## Adjusting biaxial strain in the (001) plane to bring Al2GaInN4 (Cm) to a target band gap

I want the biaxial strain in the (001) plane at which Al2GaInN4 (Cm) has a band gap of 1.44 eV, to within 0.01 eV. The runs are PBE calculations in CP2K 2026.2. The settings available to me are -2, -1, 0, +1 and +2 %, and no others.

Run 1, at 0 %, gives 1.57 eV. That is too high, and one run does not tell me which way to move, so I try +1 % next. It gives 1.54 eV. Right direction, too small a step. Next run at +2 %: 1.44 eV. Close enough to 1.44 eV. I stop the search after three runs.